At which biaxial strain in the (010) plane the volume per atom of GaInS3 (Cmc2_1) comes to 22.75 Å³, within 0.03 Å³, is settled here by calculations with HSE06+D3 in VASP. Within this work, runs are possible at -0.75, 0, +0.75 and +1.5 % and at no other settings.

At −0.75 %, the first run yields 22.36 Å³. It is known that stretching a crystal usually gives it more volume. With the present value too low, the next run therefore uses 0 %, which yields 22.55 Å³. Drawing a straight line through the last two results puts the target at about +0.79 %, so the next run is at +0.75 %, the nearest setting available. It gives 22.74 Å³. Here the tolerance is met, and the search stops after three runs in total.